### A worked example: strain along [1-100] under uniaxial stress and the volume per atom of AlB5N6 (P-62m)

Here we search for one setting. What strain along [1-100] under uniaxial stress brings the volume per atom of AlB5N6 (P-62m) to 9.578 Å³? We accept any result within 0.010 Å³. The runs use GPAW with r2SCAN+D3(BJ). Runs are possible at -1.5, 0, +1.5 and +3 %, and at no other setting.

The first run is at 0 %. It gives 9.421 Å³. Physics tells us that stretching a crystal usually gives it more volume. The value is too low, so we step to +1.5 %. The result is 9.508 Å³.

A linear estimate gives about +2.7 %. We pick +3 %, the closest available setting. The run gives 9.583 Å³. This is within the tolerance, and the search ends. In total we made three runs.

All runs are collected in the following table. They appear in the order in which they were done.

| strain (%) | volume per atom (Å³) |
|---|---|
| 0 | 9.421 |
| 1.5 | 9.508 |
| 3 | 9.583 |